Using ABINIT with G0W0@PBE, a series of runs for C (diamond) was made to locate the biaxial strain in the (001) plane that gives a band gap of 5.32 eV to within 0.02 eV. The geometries used here come from an earlier relaxation with PBEsol. At -3, -2, -1 and 0 %, and at no other setting, runs could be performed.

At 0 %, the initial value is 5.56 eV. The first run was made at one end of the available range, and its result was too high. Only settings on one side of it therefore remain, and the next run uses -1 %, which gives 5.44 eV. The linear estimate based on the last two runs is about -2.0 %. Running at the nearest available setting, -2 %, yields 5.31 eV. With this value inside the tolerance, the search is complete.